The goal is to find, among 14 crystals of four elements, a crystal whose effective electron mass is 0.46 mₑ to within 0.02 mₑ. The effective electron mass was computed with PBE in VASP, candidate by candidate. The table below lists the band gap of each candidate, as known from earlier calculations.

```json
[
  {"candidate": "Ba2HfTiO6 (Pmm2)", "band gap (eV)": 2.40},
  {"candidate": "SrZnTeO (Cmcm)", "band gap (eV)": 1.35},
  {"candidate": "ScInCdC2 (P-4m2)", "band gap (eV)": 0.35},
  {"candidate": "Mg2AlIn3S8 (R-3m)", "band gap (eV)": 1.66},
  {"candidate": "Al2CuAgSe4 (I-4)", "band gap (eV)": 0.86},
  {"candidate": "CdSn4Te2S3 (R3m)", "band gap (eV)": 0.33},
  {"candidate": "CdGe2SnO7 (C2)", "band gap (eV)": 1.69},
  {"candidate": "ZrHf2SiO8 (P-4m2)", "band gap (eV)": 1.71},
  {"candidate": "Al4GaInN6 (R3)", "band gap (eV)": 2.47},
  {"candidate": "NaSr3BiO6 (R-3c)", "band gap (eV)": 1.76},
  {"candidate": "YScGaN3 (C2/m)", "band gap (eV)": 0.74},
  {"candidate": "AlGa3As3P (Amm2)", "band gap (eV)": 0.69},
  {"candidate": "Zn2Cd2HgS5 (Cm)", "band gap (eV)": 0.87},
  {"candidate": "AlInN2O8 (C2)", "band gap (eV)": 3.11}
]
```

Among crystals of four elements, the earlier data show band gap and effective electron mass mostly rising together: a larger band gap usually means a larger effective electron mass. The choice of candidates follows that.

1. The first calculation is for Zn2Cd2HgS5. It gives 0.11 mₑ.
2. Too low. Moving to a larger band gap, the next candidate is Ba2HfTiO6 (2.40 eV), which gives 0.83 mₑ.
3. The linear estimate from the last two results is a band gap of about 1.61 eV. Mg2AlIn3S8 comes closest among those left, with 1.66 eV, and gives 0.39 mₑ.
4. A straight-line fit to the last two points suggests a band gap of about 1.78 eV. That makes NaSr3BiO6 (1.76 eV) the best remaining pick, and it comes out at 0.45 mₑ.

It's within the tolerance, so this is the one. Total: four runs.